Suppose we need the volume per atom of B2SbP (R3m) to be 14.5 Å³, to within 0.1 Å³. At which biaxial strain in the (0001) plane does that happen? Calculations with revPBE+D3(BJ)+SOC in VASP can tell us. In this tutorial, the only settings we can run are 0, +1, +2 and +3 %.

At 0 %, the first run comes out at 14.3 Å³.

So far the value is too low. Since stretching a crystal usually gives it more volume, the next setting should lie on the side this points to, so we try +2 %. It gives 14.9 Å³.

From the last two runs, a linear estimate puts the target at roughly +0.7 %. We take +1 %, the nearest available setting, and obtain 14.6 Å³.

Here the result matches the target of 14.5 Å³ within the tolerance, and the search ends.